The search covers 13 crystals that contain silicon, with a target density of 5.654 g/cm³ and a tolerance of 0.300 g/cm³. The density of one candidate at a time is calculated with MACE-MPA-0 in MACE 0.3.16. The mean atomic mass of each candidate is already known and is listed below.

| candidate | mean atomic mass (u) |
|---|---|
| Ti4Ni3PtSi4 (Pm) | 56 |
| LaZn3Si2 (P6/mmm) | 65 |
| MgHfSi (P6_3/mmc) | 77 |
| Pd2Ir2SiGe (P-6m2) | 116 |
| Hf2TiMoSi2 (P2_1/m) | 93 |
| SiS2 (C2) | 31 |
| Y3Si6N11 (P4bm) | 29 |
| Y2Si2O7 (P2_1/c) | 31 |
| Zn4SiGe2SnN8 (P1) | 42 |
| ZrHfSi4 (Amm2) | 64 |
| Cd2SiGeO6 (P2_1/c) | 42 |
| Zr2SiGeO8 (Pm) | 34 |
| BaTiIr6Si4 (P6/mmm) | 121 |

The choice of candidates follows a trend seen in earlier results for crystals that contain silicon, where a higher mean atomic mass mostly goes with a higher density.

1. The calculation for Ti4Ni3PtSi4, chosen first, gives a density of 6.804 g/cm³.
2. Too high. Moving to a lower mean atomic mass, the next candidate is Zn4SiGe2SnN8 (42 u), with a result of 5.740 g/cm³.

The search ends here, since this crystal meets the target within the tolerance.